**AlP (zinc blende): volume per atom against biaxial strain in the (111) plane**

We search for the biaxial strain in the (111) plane that brings the volume per atom of AlP (zinc blende) to 22.1 Å³. The tolerance is 0.1 Å³. All runs use GFN1-xTB in tblite. We can run at 0, +1, +2 and +3 %. No other settings are possible.

The search begins with a run at +1 %, which gives 21.8 Å³. The value so far is too low. We know that stretching a crystal usually gives it more volume. This points to +2 % as the next setting. It gives 22.1 Å³. This is within the tolerance of the target, 22.1 Å³. The search ends here, after two runs.